This section determines the strain along [111] under uniaxial stress at which the mean nearest-neighbour distance of ZrCu (CsCl type) reaches 2.7790 Å, within 0.0010 Å, using WC calculations in SIESTA. Runs can be carried out at 0, +1.5, +3 and +4.5 %, and at no other setting.

The first run, at 0 %, gives 2.7932 Å. The value from the first run, made at the end of the available range, is too high. The search accordingly moves to the settings that remain on one side, beginning with +1.5 %, which gives 2.7862 Å. Following a straight line through the two latest results leads to about +3.0 %. The nearest setting, +3 %, produces 2.7788 Å. This is within the tolerance, and the search ends after three runs.

All runs described above appear in the table below, in the order of their execution.

| strain (%) | mean nearest-neighbour distance (Å) |
|---|---|
| 0 | 2.7932 |
| 1.5 | 2.7862 |
| 3 | 2.7788 |